We want the biaxial strain in the (001) plane that brings the volume per atom of NbW2Mo2 (Fmm2) to 16.6 Å³, with a tolerance of 0.1 Å³. To find it, we run calculations with MACE-MPA-0 in MACE at several settings. Keep in mind that results can be obtained for -1.5, -0.75, 0, +0.75 and +1.5 % only, so those are the settings we can check.

The first run, at −0.75 %, gives 16.2 Å³. So far the result is too low. Here it helps that stretching a crystal usually gives it more volume. Following that, we move to 0 %, which gives 16.3 Å³.

The last two runs define a straight line that meets the target at around +2.25 %. At +1.5 %, the closest setting, we get 16.6 Å³. We are within the tolerance now, and the search stops.